The question is at which biaxial strain in the (0001) plane the mean nearest-neighbour distance of Ba2LaTaO6 (R-3) reaches 2.2394 Å, within 0.0020 Å. Calculations with PBE in SIESTA 5.4.2 answer it. Only the settings 0, +1, +2 and +3 % are available for runs.

The first setting is 0 %. It yields 2.2037 Å.

Status: the value is too low. Known relation: stretching a crystal usually moves its atoms apart. Next setting: +1 %. Result: 2.2143 Å.

Drawing a straight line through the last two runs puts the target at about +3.4 %. The run is made at +3 %, as close as possible. It gives 2.2383 Å.

The condition is fulfilled. No further runs are needed.